**Tuning the mean nearest-neighbour distance of LaB6 (Pm-3m) by strain along [001] under uniaxial stress**

The question here is which strain along [001] under uniaxial stress gives LaB6 (Pm-3m) a mean nearest-neighbour distance of 1.854 Å, within 0.001 Å, and we settled it with r2SCAN calculations in VASP 6.6.1. The available runs are restricted to -1.5, -0.75, 0, +0.75 and +1.5 %, and intermediate settings were not computed.

Starting at 0 %, we obtain 1.859 Å. So far the result is too high. Because stretching a crystal usually moves its atoms apart, the search continued with −1.5 % and obtained 1.849 Å.

By a linear estimate from the last two results the target lies near −0.75 %, so the next run was at −0.75 %, the closest available, giving 1.854 Å. The target, 1.854 Å, is thus reached within the tolerance after three runs, and the search ends.